### Matching a set electron affinity among films with (100) faces

Target: an electron affinity of 1.0 eV, within 0.1 eV, among 11 films with (100) faces. Candidates are run one by one with PBE in Quantum ESPRESSO 7.5.

Earlier calculations give the following band gap for the candidates.

| candidate | crystal structure | film | band gap (eV) |
|---|---|---|---|
| AlCuH4(100) | Cmmm | 5.9 Å | 0.64 |
| BeO(100) | P4_2/mnm | 4.6 Å | 5.35 |
| Zn3Cd2TeSe4(100) | Imm2 | 6.3 Å | 1.46 |
| Zn4HgTeSe4(100) | Imm2 | 8.4 Å | 1.12 |
| SiGe5(100) | I-4m2 | 4.0 Å, H-capped | 1.81 |
| In3SbAs2(100) | Imm2 | 8.9 Å | 0.75 |
| HgWTeO6(100) | P-42_1m | 5.3 Å | 2.98 |
| Mg3PN(100) | Pnma | 11.8 Å | 1.17 |
| Na3HF2(100) | C2/m | 10.0 Å | 3.52 |
| Zr3S2O4(100) | – | 7 Å, S at the surface | 1.40 |
| ZnSnO3(100) | C2/m | 18.9 Å | 0.58 |

Guide for films with (100) faces, from earlier results: a larger band gap mostly comes with a smaller electron affinity. The first candidate is Mg3PN(100). Its electron affinity comes out at 2.2 eV. The result exceeds the target, so the search moves to a larger band gap: SiGe5(100) (1.81 eV) yields 3.2 eV. Against the rule of thumb, SiGe5(100) moved the result away from the target, so band gap alone does not decide. The search continues. Being too high, the result points towards a larger band gap. The choice falls on Na3HF2(100) (3.52 eV), which gives 1.0 eV. With this result the search is complete: this crystal meets 1.0 eV.